### Adjusting pressure to reach a chosen volume per atom in LaScO3 (P3m1)

Goal for LaScO3 (P3m1): find the pressure that gives a volume per atom of 12.815 Å³, to within 0.040 Å³. Runs are done in Quantum ESPRESSO at the PBEsol level. The available settings are 0, 2, 4 and 8 GPa, and no others can be run.

At 0 GPa the result is 13.571 Å³. So far the value is too high. Known from physics: pressure lowers the volume per atom. Next run uses 2 GPa and gives 13.356 Å³. Drawing a straight line through the two latest results points to roughly 7.0 GPa. At 8 GPa, the nearest setting, the value is 12.823 Å³. Close enough to 12.815 Å³. Stopped after three runs.